The task is to find which of 9 crystals of the CdI2 type has a maximum lasting d-shell moment of 0.128 μB, within 0.005 μB. The maximum lasting d-shell moment is calculated for one candidate at a time with PBEsol+DMFT in w2dynamics. The input structures were relaxed with r2SCAN+D3(BJ) prior to this work. DMFT describes the paramagnet at 600 K.

Values of maximum instantaneous d-shell moment for each candidate, from earlier calculations, are listed below.

\begin{tabular}{lr}
\hline
candidate & max. instantaneous moment of a d shell (μB) \\
\hline
NbS2 & 1.68 \\
NiO2 & 1.20 \\
PdS2 & 1.01 \\
PdTe2 & 0.81 \\
PdO2 & 1.12 \\
PdSe2 & 0.95 \\
NiS2 & 1.03 \\
TiTe2 & 1.55 \\
VSe2 & 1.93 \\
\hline
\end{tabular}

Earlier results show that maximum lasting d-shell moments of crystals of the CdI2 type mostly rise with their maximum instantaneous d-shell moments. The choice of candidates follows this.

PdSe2 is calculated first and gives 0.024 μB. Since the value is below the target, PdO2 is chosen next for its larger maximum instantaneous d-shell moment of 1.12 μB. It yields 0.029 μB. Too low. Moving to a larger maximum instantaneous d-shell moment, the next run is NiO2 (maximum instantaneous d-shell moment 1.20 μB), with a result of 0.000 μB. With NiO2 the deviation increased, against the expected trend. The maximum instantaneous d-shell moment alone does not account for the result, so further runs follow. Since the value is below the target, TiTe2 is chosen next for its larger maximum instantaneous d-shell moment of 1.55 μB. It yields 0.126 μB. With this result the target of 0.128 μB is met. This is the crystal sought.